The task is to find the strain along [100] under uniaxial stress at which La2MgTiO6 (P2_1/c) has a volume per atom of 12.297 Å³, give or take 0.007 Å³. We use MACE-MPA-0+D3(BJ) in MACE 0.3.16 and try one setting after another. Only 0, +1, +2 and +3 % are available as settings for the runs, and any answer must be chosen from among them.

Our first calculation, at 0 %, yields 12.209 Å³.

Because the current value is too low, we need to push it the other way. Here a basic physical fact helps: stretching a crystal usually gives it more volume. Following it, we choose +2 % and obtain 12.301 Å³. This is close enough to 12.297 Å³ to count as a match, so no further runs are needed. In total we made two runs.